**Finding the biaxial strain in the (001) plane at which SiSnSe2S2 (C2) reaches a set volume per atom**

The aim is to find the biaxial strain in the (001) plane at which SiSnSe2S2 (C2) has a volume per atom of 26.92 Å³, to within 0.07 Å³. The runs use PBEsol in the unnamed plane-wave code. The settings available for the runs are 0, +1.5, +3 and +4.5 %, and no others.

First setting: 0 %. Result: 26.42 Å³.

So far the result is too low. We know that stretching a crystal usually gives it more volume, so the next run uses +1.5 %. It gives 26.88 Å³. That is within the tolerance, and the search ends after two runs.